There are 11 crystals that contain titanium to choose from. We look for one with a maximum zone-centre phonon frequency without LO shift of 224 cm⁻¹, within 20 cm⁻¹, calculating one candidate at a time with SevenNet-0 in SevenNet. We know the mean atomic mass of all candidates beforehand. It is given in the table.

| candidate | structure | mean atomic mass (u) |
|---|---|---|
| ZrTiCN | P4/mmm | 41 |
| Ti2SnPbO6 | Fm-3m | 52 |
| Sr3TiRu2O9 | Cmmm | 44 |
| Zr2TiWSi4 | Pm | 66 |
| Ti2SnO6 | C222 | 34 |
| TiZn | CsCl type | 57 |
| TiMnCo | Imma | 54 |
| TiNiWMo | F-43m | 97 |
| HfTiSe4 | Pc | 90 |
| SrCa2Ti3O9 | Amm2 | 30 |
| Ti2Cr2SiC3 | P3m1 | 33 |

Among crystals that contain titanium, a higher mean atomic mass has in earlier results mostly gone together with a lower maximum zone-centre phonon frequency without LO shift. The search draws on this tendency. The first candidate is Ti2SnO6. Its maximum zone-centre phonon frequency without LO shift comes out as 930 cm⁻¹. The result exceeds the target. We therefore turn to HfTiSe4, whose mean atomic mass of 90 u is higher. Its value is 230 cm⁻¹. This meets the target of 224 cm⁻¹ within the tolerance. The crystal sought has been found after two runs.